# Electronic permittivity of NaSbO3 (R-3) as a function of biaxial strain in the (0001) plane

This section determines, by PBEsol calculations in VASP, the biaxial strain in the (0001) plane for which the electronic permittivity of NaSbO3 (R-3) is 3.288, within 0.004. The setting can take only the values -1, -0.5, 0, +0.5 and +1 %, and no others are available for calculation.

The first run, at −1 %, gives 3.270. The value from the first run was too low, and that run already used an extreme setting. So the search can only go one way. −0.5 % comes next and gives 3.288. This satisfies the tolerance. In total the search comprised two runs.